At which strain along [100] under uniaxial stress does the band gap of Na2HgO2 (I4/mmm) come to 1.692 eV, within 0.004 eV? We answer this with PBEsol calculations in ABINIT 10.8.3. Only the following settings can be computed: -1.5, -1, -0.5 and 0 %.

We start at 0 %. The result is 1.753 eV. An extreme setting was tried first. The value there is too high. Only one direction is left open. Setting -0.5 % is run next. It yields 1.724 eV. The linear estimate from the last two runs is about -1.05 %. We run the nearest setting, -1 %. The result is 1.694 eV. That lies within the tolerance. The search took three runs.